Selecting from crystals that contain tellurium by minimum direct gap

Among 13 crystals that contain tellurium, which reaches a minimum direct gap of 0.194 eV to within 0.040 eV? Calculations with Quantum ESPRESSO at the rev-vdW-DF2 level, one crystal at a time, decide it.

Each candidate's formation energy, from earlier calculations:

| candidate | structure | formation energy (eV/atom) |
|---|---|---|
| Sn2BiSb3Te8 | Pm | -0.1939 |
| GeBiSbTe4 | P2/m | -0.1512 |
| WMoTe2S2 | P3m1 | -0.4828 |
| InGe2BiTe5 | P3m1 | -0.1724 |
| Pb4TeSe2S | Cm | -0.4932 |
| Ge4Te2SeS | P2_1/m | -0.1894 |
| Sn3Bi6Te11Se | Cm | -0.2608 |
| WMo3Te4Se4 | Pm | -0.3897 |
| W4TeS7 | R3m | -0.8325 |
| Pb2TeSe | P4/mmm | -0.4660 |
| Mo4Te7Se | Pm | -0.2693 |
| Mo4Te7S | Cm | -0.3025 |
| W3MoTe2Se6 | Pmm2 | -0.4375 |

The choice is guided by earlier results for crystals that contain tellurium: where the formation energy is higher, the minimum direct gap is mostly smaller. The first candidate is W4TeS7, with a minimum direct gap of 1.509 eV. Since the value is too high, we pick Sn2BiSb3Te8 with its higher formation energy (-0.1939 eV/atom) and obtain 0.165 eV. The result is within tolerance, so this is the crystal sought, and the search ends after two runs.